For Ni7IrSi8 (Cm), the pressure is sought that gives a lattice parameter a of 10.308 Å, with a tolerance of 0.004 Å. All runs use PBEsol in GPAW 26.7.0. Calculations can be carried out at the following settings only: 0, 2, 4 and 6 GPa.

An initial run at 0 GPa returns 10.363 Å. The current result is too high. It is known that pressure usually shortens the lattice parameters, so the search moves to 4 GPa, where the value is 10.306 Å. The result agrees with the target of 10.308 Å to within the tolerance, so the search is complete after two runs. By interpolation between the runs, the setting for exactly 10.308 Å is about 3.86 GPa.